# Searching crystals that contain oxygen for a target band gap

Search over 9 crystals that contain oxygen for a band gap of 5.33 eV within 0.10 eV. Method: mTASK in VASP, one candidate per run. All structures had been relaxed with HSE06 first. Each candidate's mean atomic mass is known beforehand and given below.

| candidate | structure | mean atomic mass (u) |
|---|---|---|
| KO | P4_2/mnm | 27.5 |
| BaZrAl2O6 | R32 | 37.9 |
| ScAgO2 | R-3m | 46.2 |
| Zn2SnO4 | Cmmm | 44.8 |
| LiO | P4_2/mnm | 11.5 |
| ZrAl2PbO6 | R32 | 44.8 |
| ZnSnO3 | R3c | 46.4 |
| NaO | P4_2/mnm | 19.5 |
| KTaO3 | cubic perovskite | 53.6 |

Among crystals that contain oxygen, a higher mean atomic mass has mostly gone with a smaller band gap in earlier results, and the choice follows this.

The first candidate is LiO, with a band gap of 5.65 eV.

Too high. Next is NaO, whose mean atomic mass is higher (19.5 u). Result: 5.38 eV.

So this crystal is the one sought.